Here we search among 10 crystals of four elements for a crystal with an elastic constant C12 of 154.53 GPa, give or take 5.00 GPa. Each candidate is calculated separately with LDA in SIESTA 5.4.2.

The mean nearest-neighbour distance of each candidate is already known from earlier calculations, and the table below lists it.

\begin{tabular}{lrr}
\hline
candidate & structure & mean nearest-neighbour distance (Å) \\
\hline
K2InAgCl6 & Fm-3m & 2.71 \\
AlPbS2F & P4/mmm & 2.31 \\
Al4NiRhMo2 & R-3m & 2.55 \\
GaInTeSe & P-6m2 & 2.59 \\
Sr2TiIrO6 & P4/mmm & 2.09 \\
Mg2Cd2TeSe3 & P3m1 & 2.61 \\
Hf4CoIr3Sb4 & P-43m & 2.63 \\
LiMgPtSn & F-43m & 2.76 \\
Zn2AlAgS4 & I-42m & 2.30 \\
Na2Li2TeSe & R3m & 2.78 \\
\hline
\end{tabular}

We can let earlier results guide the search. Among crystals of four elements, those with a larger mean nearest-neighbour distance have mostly shown a lower elastic constant C12.

For Hf4CoIr3Sb4, the first candidate, the result is 131.96 GPa. Since the result is too low, the next candidate should have a smaller mean nearest-neighbour distance. Al4NiRhMo2, at 2.55 Å, gives 153.50 GPa. That is close enough to 154.53 GPa, which makes this crystal the one we wanted. We needed two runs to find it.